### Search of crystals that contain magnesium for a crystal of given band gap

Using PBE0@PBE in GPAW, I calculate the band gap of one candidate at a time, looking among 12 crystals that contain magnesium for a value of 4.375 eV within 0.200 eV. All calculations start from structures relaxed with PBE.

The mean atomic mass is already known for each candidate, as listed below.

| candidate | mean atomic mass (u) |
|---|---|
| MgCd2Se2S (Imm2) | 73.2 |
| MgZnSeS (R3m) | 50.2 |
| Mg2WMoH4O10 (P1) | 27.4 |
| Mg3Cd3SeS5 (P31m) | 54.1 |
| MgZn7S8 (P3m1) | 46.2 |
| MgBeCd2Te4 (Cm) | 96.1 |
| Mg3N2O8 (P2_1/c) | 17.6 |
| BaNa2MgPNO8 (P3) | 27.2 |
| Mg5CdTe5Se (P31m) | 79.2 |
| Mg2Zn2TeS3 (Amm2) | 50.4 |
| Mg3Sn2PbSe3S3 (Cm) | 70.9 |
| BaMg2Sb2 (P-3m1) | 85.9 |

Within crystals that contain magnesium, earlier results link a higher mean atomic mass to a smaller band gap in most cases. I let this steer the search.

First, MgCd2Se2S: 2.687 eV. Below the target, so the next candidate should have a lower mean atomic mass. Mg3Cd3SeS5, at 54.1 u, gives 3.339 eV. A straight line through the last two results puts the target at a mean atomic mass of about 23.8 u. Of those left, BaNa2MgPNO8 comes nearest (27.2 u), and it gives 7.250 eV. Fitting a straight line to the last two results gives a mean atomic mass of about 47.0 u. The nearest candidate left is MgZn7S8, at 46.2 u, which gives 4.086 eV. Since the value falls short, I move to a lower mean atomic mass and choose Mg2WMoH4O10 (27.4 u). The result is 6.733 eV. Outcome: no match. By my results and the rule guiding the search, the wanted mean atomic mass lies between 27.4 u and 46.2 u. None of the candidates I have not yet tried falls inside those bounds. The closest was MgZn7S8, at 4.086 eV.